A target band gap among films with (100) faces

The question is which of 8 films with (100) faces reaches a band gap of 2.728 eV, to within 0.040 eV. Each candidate is calculated separately with HSE06, using VASP 6.6.1.

Earlier calculations give the mean nearest-neighbour distance of each candidate, as listed below.

| candidate | crystal structure | film | mean nearest-neighbour distance (Å) |
|---|---|---|---|
| TaNO(100) | P2_1/c | 9.8 Å | 1.976 |
| Ga2In3P5(100) | I-4m2 | 8.0 Å | 2.434 |
| Al2AsP(100) | Pmn2_1 | 7.9 Å | 2.350 |
| InAlN2(100) | Pna2_1 | 8.6 Å | 1.887 |
| Ta2ZnO6(100) | P4_2/mnm | 4.7 Å | 1.868 |
| K2S3(100) | Cmc2_1 | 14.3 Å | 2.502 |
| CdAg2SiTe4(100) | I-42m | 12.5 Å | 2.598 |
| SrZnAsF(100) | P4/nmm | 6.1 Å | 2.425 |

For films with (100) faces, earlier results give a useful rule: when the mean nearest-neighbour distance is larger, the band gap is mostly smaller. The choice below follows this rule.

We start with SrZnAsF(100), which gives 1.239 eV.

This is too low, so the next candidate should have a smaller mean nearest-neighbour distance. We take TaNO(100), whose mean nearest-neighbour distance is 1.976 Å. It gives 2.734 eV.

This crystal meets the target of 2.728 eV within the tolerance. The search ends here, after two runs.